The question is at which share of Sn replaced by Pb the lattice parameter c of LaSnO (P4/nmm) reaches 8.4288 Å, within 0.0009 Å. We answer it with r2SCAN calculations in the unnamed plane-wave code. Any run has to use one of 0, 25, 50, 75 and 100 %. Settings in between are not available.

The first run, at 25 %, gives 8.4165 Å. The value falls short, but one run gives no direction. At 0 % we get 8.4293 Å. This is close enough to 8.4288 Å, within the tolerance. The search ends after two runs. Between the runs, a setting of about 1.0 % would hit 8.4288 Å exactly.